The question for this part of the work was at what biaxial strain in the (0001) plane the volume per atom of ScGaN2 (R-3m) comes to 10.59 Å³, within 0.02 Å³. We answered it with PET-OMAD-S calculations in UPET 0.3.1. Our runs are restricted to -1, 0, +1 and +2 %, which means any answer must come from among these points.

Our starting point was 0 %, where the calculation gave 10.28 Å³.
Since stretching a crystal usually gives it more volume, and the value found so far was too low, the search shifted to +2 %, where the result was 10.58 Å³.
That is close enough to the target of 10.59 Å³, and no further runs were needed.